## Screening crystals of space group Amm2 for a target band gap

Calculations with rev-vdW-DF2 in Quantum ESPRESSO 7.5 are made one candidate at a time to find which of 13 crystals of space group Amm2 has a band gap of 2.51 eV, within 0.10 eV. The mean nearest-neighbour distance of each candidate is known from earlier calculations and is listed below.

| candidate | mean nearest-neighbour distance (Å) |
|---|---|
| WMoS6 | 2.2589 |
| GaB2N3 | 1.5250 |
| GaBAsN | 1.6854 |
| AlB5As6 | 1.9937 |
| ScNbF8 | 1.9551 |
| Ti4Te3SeC2 | 2.3588 |
| MgNiN2Cl2 | 2.0109 |
| Al3B5N8 | 1.5176 |
| MgSn3O4 | 2.1153 |
| ZnPbSeS | 2.6294 |
| AlBAsN | 1.6761 |
| ZnGeSeS | 2.5690 |
| AlB7N8 | 1.4678 |

In earlier results for crystals of space group Amm2, the band gap is mostly smaller when the mean nearest-neighbour distance is larger. This relation is used to select the next candidate. The first candidate is MgSn3O4, with a calculated band gap of 0.98 eV. This is below the target, so the next candidate has a smaller mean nearest-neighbour distance: GaBAsN, with a mean nearest-neighbour distance of 1.6854 Å. It gives 1.45 eV. The value lies below the target, so Al3B5N8, whose mean nearest-neighbour distance is smaller at 1.5176 Å, is calculated next. It gives 2.52 eV. The target of 2.51 eV is met by Al3B5N8, at 2.52 eV. The search took three runs.